**Which of the crystals of space group R3m has the wanted minimum optical phonon frequency**

The task is to find, among 10 crystals of space group R3m, one whose minimum optical phonon frequency equals 31 cm⁻¹ within 2 cm⁻¹. Calculations with PET-OMat-S in UPET are done one candidate at a time.

We begin with known results. Earlier calculations provide the bulk modulus of each candidate, as listed below.

| candidate | bulk modulus (GPa) |
|---|---|
| MgCd3SeS3 | 50.7 |
| Al6InSb7 | 46.4 |
| Mg4SnTeSe4 | 53.6 |
| B4SbAsP2 | 129.4 |
| MgHg4Te2Se3 | 37.7 |
| InAuTeSe | 37.0 |
| Al2In2SbAs3 | 51.1 |
| Co2RhRu2 | 209.1 |
| GdYPt2Pb2 | 79.5 |
| Mg2Zn3SeS4 | 58.9 |

Earlier results for crystals of space group R3m show a pattern. Those with a higher bulk modulus mostly have a higher minimum optical phonon frequency. This guides the choice of candidates. The first candidate is Mg4SnTeSe4. Its minimum optical phonon frequency comes out as 48 cm⁻¹. This is too high. The next candidate should have a lower bulk modulus. We take InAuTeSe, with a bulk modulus of 37.0 GPa. It gives 25 cm⁻¹. Drawing a straight line through the last two points, we expect the target at a bulk modulus of roughly 41.3 GPa. We take MgHg4Te2Se3 (37.7 GPa), the nearest remaining. The result is 15 cm⁻¹. This result for MgHg4Te2Se3 runs against the rule of thumb. Other factors besides the bulk modulus play a part. The search proceeds. Being below the target, this result points to a crystal with a higher bulk modulus. Al2In2SbAs3, whose bulk modulus is 51.1 GPa, gives 32 cm⁻¹. This is the crystal we were looking for.